Target: an elastic constant C33 of 220 GPa, within 10 GPa, among 12 crystals that contain titanium. Each candidate is calculated with PBEsol in the unnamed code, one after the other.

The following table lists the formation energy for each candidate, taken from earlier calculations.

| candidate | structure | formation energy (eV/atom) |
|---|---|---|
| TiTaGe | I4/mmm | -0.5176 |
| TiV2N | P4/nmm | -0.9896 |
| TiO2 | rutile | -3.1141 |
| TiAg3 | P4/mmm | 0.0238 |
| HfTiPC | P3m1 | -0.8982 |
| Ti2InB | P6_3/mmc | -0.4083 |
| HfTiB2 | P4/mmm | -0.3455 |
| ScTiN2 | R-3m | -2.0142 |
| TiVC | R3m | -0.5808 |
| Ti2Al5Mo | P4/mmm | -0.3308 |
| TiCrSb2 | P-3m1 | -0.1915 |
| TiNb3 | P4/mmm | 0.0268 |

Among crystals that contain titanium, a higher formation energy mostly goes with a lower elastic constant C33, according to earlier results. This guides the choice of candidates.

For TiO2, the first candidate, the result is 500 GPa. Since the value is above the target, a crystal with a higher formation energy is chosen next. This is TiV2N, at -0.9896 eV/atom, and it gives 380 GPa. The result is too high, so the next candidate has a higher formation energy: TiNb3, with 0.0268 eV/atom. It gives 211 GPa. The result is close enough to the target, and the search stops at this crystal.